For NbC (rock salt), we need the biaxial strain in the (001) plane at which its Drude plasma energy comes to 7.338 eV within 0.010 eV. We find it with PBE runs in VASP. Runs can only be done at 0, +1, +2 and +3 %.

A first run at 0 % returns 7.425 eV.
Starting from an extreme setting left just one direction open once the first value proved too high. Next in line is +2 %, which yields 7.257 eV.
From a straight line through the two latest results, the target should lie near +1.0 %. The closest setting, +1 %, gives 7.333 eV.
That is close enough to the target of 7.338 eV, and the search stops here.

The following table gives each run in turn, from first to last.

| strain (%) | Drude plasma energy (eV) |
|---|---|
| 0 | 7.425 |
| 2 | 7.257 |
| 1 | 7.333 |